## The band gap of crystals that contain tin: a screening study

HSE06+D3 calculations in VASP, done one candidate at a time, are used to find which of 9 crystals that contain tin has a band gap within 0.07 eV of 3.07 eV. For all candidates, the mean atomic mass is known in advance:

| candidate | mean atomic mass (u) |
|---|---|
| Sn4TeS7 (P3m1) | 69 |
| SnH9C3Cl (P2_1/m) | 14 |
| Hf2Sn2SeS7 (P3m1) | 75 |
| SnSe2 (P6_3mc) | 92 |
| Ga2SnI6 (R3) | 113 |
| ZrSn3Se8 (P2/m) | 90 |
| Pt3SnS8 (P-3m1) | 80 |
| SnS2 (P2_1/c) | 61 |
| PtSnS4 (P2/m) | 74 |

We can use a trend from earlier results for crystals that contain tin: those with a higher mean atomic mass mostly show a smaller band gap.

The first candidate is Hf2Sn2SeS7, and its band gap comes out as 1.52 eV.

Since the result is below the target, the next candidate should have a lower mean atomic mass. We choose SnS2 (61 u), which gives 3.05 eV.

This crystal therefore meets the target of 3.07 eV, and the search is complete.